## Locating the strain along a shortest lattice vector under uniaxial stress at which In6Se5S (single layer) attains a prescribed mean nearest-neighbour distance

The question here is at which strain along a shortest lattice vector under uniaxial stress the mean nearest-neighbour distance of In6Se5S (single layer) reaches 2.6115 Å, within 0.0005 Å, and calculations with r2SCAN in the unnamed code are used to answer it. The search is confined to the settings -2, -1, 0, +1 and +2 %, since these are the only ones at which a run can be made.

A first calculation at 0 % yields 2.6197 Å.

It is known that stretching a crystal usually moves its atoms apart. With the current value too high, this fixes the side on which the search must continue, and the run with -2 % returned 2.6118 Å.

This meets the target 2.6115 Å within the tolerance, which concludes the search after two runs.